## Which of the crystals of space group I-43d meets the mean nearest-neighbour distance requirement

Which of 10 crystals of space group I-43d has a mean nearest-neighbour distance of 1.873 Å, within 0.040 Å? To answer this, the mean nearest-neighbour distance is calculated with PET-MAD-S 1.6 in UPET for one candidate after another. Each candidate's mean atomic mass is already available and is shown in the table below.

| candidate | mean atomic mass (u) |
|---|---|
| Sn3As4 | 93.69 |
| Ge3N4 | 39.13 |
| Sr4Bi3 | 139.63 |
| Si3N4 | 20.04 |
| Si3P4 | 29.74 |
| Si3As4 | 54.85 |
| Si3Sb4 | 81.61 |
| La2C3 | 62.77 |
| Sn3N4 | 58.88 |
| Y3Au3Sb4 | 134.47 |

In earlier results for crystals of space group I-43d, the mean atomic mass and the mean nearest-neighbour distance mostly rise together, so that a higher mean atomic mass tends to mean a larger mean nearest-neighbour distance. The candidates are picked with this in mind.

The search begins with Sn3N4. Its mean nearest-neighbour distance is 2.055 Å. That is too high. A candidate with a lower mean atomic mass is needed, so Ge3N4 (39.13 u) comes next and gives 1.844 Å. The result lies within the tolerance, which makes this the crystal the search set out to find.